### Matching a target minimum direct gap within a set of crystals of space group R-3

Here we search for a minimum direct gap of 1.42 eV, within 0.08 eV, among 8 crystals of space group R-3. Candidates are calculated one at a time with TASK in GPAW 26.7.0. The structures used here come from an earlier relaxation with r2SCAN.

We already know the mean atomic mass of all candidates. They are listed below.

| candidate | mean atomic mass (u) |
|---|---|
| AgPO3 | 37.4 |
| AgSbO3 | 55.5 |
| AgNbO3 | 49.8 |
| Te | 127.6 |
| Lu4Ti3O12 | 54.5 |
| NiSnO3 | 45.1 |
| MnSnO3 | 44.3 |
| ZnGeO3 | 37.2 |

Earlier results tell us something useful here: among crystals of space group R-3, the minimum direct gap is mostly smaller when the mean atomic mass is higher. The choice of candidates follows this trend.

First we calculate Lu4Ti3O12 and obtain 3.54 eV. Since we are above the target, we move to a higher mean atomic mass and try Te, with a mean atomic mass of 127.6 u. This gives 1.24 eV. Since we are below the target, we move to a lower mean atomic mass and try AgSbO3, with a mean atomic mass of 55.5 u. This gives 1.44 eV. We are within the tolerance now, so the search stops here with this crystal after three runs.